This section looks for a shear modulus of 24.62 GPa, within 5.00 GPa, among 15 crystals of three elements. We compute the shear modulus of each candidate separately, with PET-OMat-S in UPET. Earlier calculations provide the mean nearest-neighbour distance for each candidate, as listed in the table.

```
candidate	structure	mean nearest-neighbour distance (Å)
Mn2Ni9Pt	P4/mmm	2.517
YAlN2	P-6m2	2.161
HfTaSi2	Pmmm	2.658
Cr4C3N	Pm-3m	2.044
TaCr4C5	R-3m	2.072
La2Ga3In9	Cm	2.880
Ni3PtRu4	P4/mmm	2.596
NbNi4Sn	F-43m	2.547
Hg3Te2S	P3m1	2.738
Cu2NCl	C2	2.050
Al3Bi2As	P3m1	2.634
TiCrN	P3m1	1.998
AgAuSn8	C222	2.921
Ag4Pt3Ir	P-6m2	2.785
TiNiSi4	F222	2.526
```

The choice follows a trend seen in earlier results for crystals of three elements. Those with a larger mean nearest-neighbour distance mostly have a lower shear modulus.

For HfTaSi2, the first candidate, the shear modulus is 63.50 GPa.

The value exceeds the target. A larger mean nearest-neighbour distance is called for. La2Ga3In9 has 2.880 Å and gives 21.60 GPa.

This meets the target of 24.62 GPa, so the search ends here.